**Density of states near the Fermi level of Pt (fcc) as a function of share of Pt replaced by Pd**

At which share of Pt replaced by Pd does the density of states near the Fermi level of Pt (fcc) reach 1.61 states/eV per atom, within 0.01 states/eV per atom? PBEsol calculations in SIESTA 5.4.2 are used to find out. Only 0, 37.5, 62.5, 75 and 100 % can be used as settings for the runs.

A first calculation at 62.5 % returns 1.55 states/eV per atom.

The value is below the target. To see the direction of change, the next run is at 100 %, which gives 1.61 states/eV per atom. That matches the target of 1.61 states/eV per atom within the tolerance, and the search stops here.